KGeAsCl2 (P-6m2): setting the volume per atom by pressure

Calculations with MACE-MPA-0, run in MACE, are used to find the pressure at which KGeAsCl2 (P-6m2) has a volume per atom of 26.204 Å³ to within 0.200 Å³. Only the following settings can be calculated: 0, 1.5, 3 and 4.5 GPa.

First run: 30.411 Å³ at 0 GPa. Because pressure lowers the volume per atom, a value that is too high points towards 1.5 GPa. That setting yields 28.666 Å³.

A linear estimate from the last two runs puts the target near 3.6 GPa. The closest setting available, 3 GPa, gives 27.248 Å³. The straight line through the two most recent runs meets the target at about 4.1 GPa. At 4.5 GPa, the nearest setting, the result is 26.135 Å³. This is within the tolerance, so the search ends.